Selection of a crystal with a given minimum direct gap from crystals of space group P3m1

The task is to find, among 11 crystals of space group P3m1, one whose minimum direct gap equals 0.96 eV within 0.04 eV. Each candidate is calculated in turn with VASP 6.6.1 at the PBEsol level. Earlier calculations have given the formation energy for every candidate. These values are collected below.

```
candidate,formation energy (eV/atom)
HfSi2SnO8,-2.4512
MgZn4Cd3O8,-1.4323
In4AsP3,-0.1916
Y2AlInN4,-1.0558
Cd4Pb2Se3S3,-0.4706
YGa3In2N6,-0.4722
GaInBP3,-0.0221
Zn2BeTeSe2,-0.5739
Al5Ga5C6N2,-0.0665
SiGe2PbO8,-1.5521
MgCd2Se2S,-0.7586
```

In earlier results for crystals of space group P3m1, the formation energy and the minimum direct gap mostly change in opposite directions: a higher formation energy is accompanied by a smaller minimum direct gap. The choice of candidates follows this trend.

1. A first calculation is made for Zn2BeTeSe2, giving 1.33 eV.
2. Since the result is too high, a higher formation energy is required. The candidate In4AsP3 (−0.1916 eV/atom) gives 0.27 eV.
3. A straight line through the last two results puts the target at a formation energy of about −0.4405 eV/atom. Of the candidates left, Cd4Pb2Se3S3 comes nearest, at −0.4706 eV/atom. It gives 1.06 eV.

On the basis of the results obtained and the rule by which the search was guided, the wanted crystal is expected to have a formation energy between −0.4706 eV/atom and −0.1916 eV/atom. No untried candidate falls within this range, and the search is therefore closed without a match. The closest result, 1.06 eV, was obtained for Cd4Pb2Se3S3.